This search uses HSE06@PBE in GPAW to calculate the minimum direct gap of 12 crystals of space group P2_1, one at a time, until one comes to 3.548 eV within 0.100 eV. The structures used here had been relaxed beforehand with a different method, PBEsol. Each candidate's mean atomic mass is already available. Here they are.

| candidate | mean atomic mass (u) |
|---|---|
| Cs2HgI4 | 139.14 |
| Na5YSe2S2 | 42.59 |
| Cs2HgBr4 | 112.29 |
| Cd3Se3O10 | 45.88 |
| HfSiO4 | 45.10 |
| GeCO4 | 24.77 |
| Cs2HgCl4 | 86.89 |
| MgZnSi2N4 | 25.24 |
| TaAlO4 | 45.32 |
| Zn2SiGeN4 | 35.94 |
| Ir2SbAsS2 | 107.54 |
| GeCN2O | 25.73 |

For crystals of space group P2_1, earlier data suggest the mean atomic mass and the minimum direct gap mostly move in opposite directions: a higher mean atomic mass usually means a smaller minimum direct gap. This steers the search. The search opens with MgZnSi2N4, and the result is 5.522 eV. That is too high, so a crystal with a higher mean atomic mass is next: Cs2HgCl4, whose mean atomic mass is 86.89 u. It gives 4.356 eV. By a straight line through the two latest points, the target corresponds to a mean atomic mass of about 129.61 u. We pick Cs2HgI4, at 139.14 u, and get 2.948 eV. Joining the last two results with a straight line suggests a mean atomic mass near 116.87 u. Among those left, Cs2HgBr4 is nearest with 112.29 u. It comes out at 3.546 eV. That matches 3.548 eV closely enough, so this crystal is the one.